At which biaxial strain in the (001) plane does the volume per atom of SrTiO3 (I4/mcm) reach 11.934 Å³, within 0.020 Å³? This is answered here by calculations with PBE in GPAW. For reference, the available settings are -3, -2, -1 and 0 %, and no others.

The search starts at -1 %, with a result of 12.081 Å³.
So far the result is too high, and stretching a crystal usually gives it more volume. The search therefore continues with -2 %, and the value becomes 11.931 Å³.
With this, the target of 11.934 Å³ is reached within the tolerance, and no further runs are needed.
For reference, interpolating the results gives about -1.98 % as the setting for exactly 11.934 Å³.